Here I look among 8 crystals of space group I-4m2 that contain sulfur for one with a minimum direct gap of 1.5 eV within 0.1 eV, calculating each candidate in turn with B3LYP in VASP. The geometries come from a prior relaxation with PBE. For every candidate the mean atomic mass is known beforehand:

```
candidate,mean atomic mass (u)
Zn4PbS5,62.90
Zn4HgS5,62.24
MgZn4S5,44.61
Zn4CdS5,53.42
Zn4SnS5,54.05
Zn3Te2S,80.57
Mg3Te2S,60.03
Cd3Te2S,104.08
```

I choose using a trend from earlier results for crystals of space group I-4m2 that contain sulfur: where the mean atomic mass is higher, the minimum direct gap is mostly smaller.

My first choice is Zn4SnS5, which gives 2.5 eV. The result is above the target. Next I try Zn3Te2S, whose mean atomic mass is higher (80.57 u), and obtain 2.2 eV. To bring the value down I need a higher mean atomic mass, so I calculate Cd3Te2S (104.08 u) and find 1.6 eV. This crystal is the answer, and I need no further candidates.